At what biaxial strain in the (001) plane does the volume per atom of MgAlGaO4 (Imma) reach 9.818 Å³, to within 0.020 Å³? This question is addressed here by calculations with PET-OMAD-S in UPET. The set of settings at which calculations were possible is limited to -2, -1, 0, +1 and +2 %.

The search begins at 0 %, where the value obtained is 9.991 Å³. At this stage the result is too high. It is known that stretching a crystal usually gives it more volume, and the search therefore moves to -1 %. This setting gives 9.910 Å³. A straight line through the last two results reaches the target at about -2.1 %. The nearest available setting is -2 %, which gives 9.821 Å³. This value meets the target of 9.818 Å³ within the tolerance, so no further runs are required.